**Search for the biaxial strain in the (001) plane that gives ZrHfO4 (Pmmn) a target minimum direct gap**

The biaxial strain in the (001) plane is to be found at which ZrHfO4 (Pmmn) has a minimum direct gap of 6.37 eV, within 0.02 eV. Calculations are done with HSE06@PBE in GPAW. The geometries used here come from an earlier relaxation with PBE. Runs can be performed at the following settings only: -1.6, -0.8, 0, +0.8 and +1.6 %.

A first run at 0 % gives 6.24 eV. The result falls short of the target. To learn the direction, a second run is made at -0.8 %. It gives 6.30 eV. A straight line through the two latest results meets the target at about -1.73 %. The setting -1.6 % is taken as nearest and gives 6.37 eV. The target of 6.37 eV is met within the tolerance. The search is complete after three runs.

For reference, the runs are tabulated below in the order in which they were made.

```json
[
  {"strain (%)": 0, "minimum direct gap (eV)": 6.24},
  {"strain (%)": -0.8, "minimum direct gap (eV)": 6.30},
  {"strain (%)": -1.6, "minimum direct gap (eV)": 6.37}
]
```